Among 11 crystals that contain chlorine, we look for a band gap of 3.6 eV. A deviation of up to 0.2 eV is accepted. Candidates are calculated one by one with HSE06@PBE, using GPAW. The structures used here come from an earlier relaxation with PBE. For every candidate, we already know the mean atomic mass:

| candidate | structure | mean atomic mass (u) |
|---|---|---|
| CdHSCl | P6_3mc | 45.23 |
| Li6CdCl8 | Fm-3m | 29.18 |
| InAgAsCl | I2_12_12_1 | 83.27 |
| RbK3Cd4Cl12 | Im-3m | 53.89 |
| CsSnICl2 | P4/mmm | 89.88 |
| Cs3Ag2Cl5 | P4/mmm | 79.17 |
| CaCl2 | rutile | 36.99 |
| Cs3Tl2Cl5 | P4/mmm | 98.47 |
| CsRbLi4Cl6 | C2/m | 38.24 |
| Ca6AsPCl6 | P4/mmm | 39.93 |
| BaCdCl2F2 | R-3m | 59.77 |

Earlier results for crystals that contain chlorine give a useful rule. A higher mean atomic mass mostly comes with a smaller band gap. So the mean atomic mass guides the choice.

The search begins with InAgAsCl, which gives 0.9 eV. This is too low. So the next crystal should have a lower mean atomic mass. We take CdHSCl, with mean atomic mass 45.23 u. It gives 3.5 eV. This is the crystal we wanted. It took two runs.